The task is to find the biaxial strain in the (100) plane at which Fe2C (Pnnm) has a mean nearest-neighbour distance of 1.9163 Å. A deviation of 0.0020 Å is allowed. Each run uses PBEsol in GPAW. Settings in between cannot be run. The allowed settings are -1.5, 0, +1.5 and +3 %.

The first setting tried is 0 %. It yields 1.9047 Å. The result so far is too low. We know that stretching a crystal usually moves its atoms apart. So the next run uses +3 %. It gives 1.9259 Å. The last two runs give a linear estimate of about +1.6 %. The nearest available setting is +1.5 %. There we get 1.9151 Å. This result matches 1.9163 Å within the tolerance. So the search is complete.